The task is to find, among 12 crystals of space group P-4m2, a crystal whose band gap is 3.1 eV to within 0.1 eV. Candidates are computed one by one with HSE06 in VASP. Note for reference: the atomic positions and cells were relaxed with PBE before these calculations were run. The table below gives the known mean atomic mass of each candidate.

\begin{tabular}{lr}
\hline
candidate & mean atomic mass (u) \\
\hline
Hg2TeS & 140.21 \\
Pb2TeSe & 155.24 \\
ZnCdSe2 & 83.93 \\
Ga4BiAs3 & 89.08 \\
CdHgS2 & 94.28 \\
Ga4AsP3 & 55.84 \\
YNbO4 & 40.97 \\
AlBN2 & 16.45 \\
B4Sb3As & 60.43 \\
MgZnS2 & 38.45 \\
Mn3IrN & 74.21 \\
Sc2In2CdHgC4 & 68.06 \\
\hline
\end{tabular}

Earlier results for crystals of space group P-4m2 show that those with a higher mean atomic mass mostly have a smaller band gap. This guides the choice of the next candidate.

We start with Sc2In2CdHgC4, whose band gap comes out as 0.9 eV.

Since this falls short, we choose a candidate with a lower mean atomic mass, namely AlBN2 (16.45 u). Its result is 4.4 eV.

A straight line through the last two results puts the target at a mean atomic mass of about 35.62 u. Of the candidates left, MgZnS2 comes nearest (38.45 u), and it gives 3.7 eV.

The linear estimate from the last two results places the target near a mean atomic mass of 57.31 u. The closest remaining candidate is Ga4AsP3, at 55.84 u, which yields 2.1 eV.

A linear estimate based on the last two results suggests a mean atomic mass of about 44.97 u. We therefore calculate YNbO4, whose mean atomic mass of 40.97 u is the nearest remaining, and find 3.1 eV.

This is the crystal we were looking for, and the search ends here.